### Share of In replaced by Pb as a control of the lattice parameter c in InN (wurtzite)

At which share of In replaced by Pb does the lattice parameter c of InN (wurtzite) come to 5.788 Å, within 0.009 Å? We answer this with PBE calculations in the unnamed code. Calculations are available only at 0, 5.56, 12.5 and 25 %.

We begin at 5.56 %, which gives 5.818 Å. A single run leaves the direction open, and the value is above the target. We therefore calculate at 25 % as well and obtain 5.960 Å. A straight line through the two most recent points meets the target near 1.5 %. The run at 0 %, the nearest possible setting, yields 5.788 Å. This value falls within the tolerance, and no further runs are needed.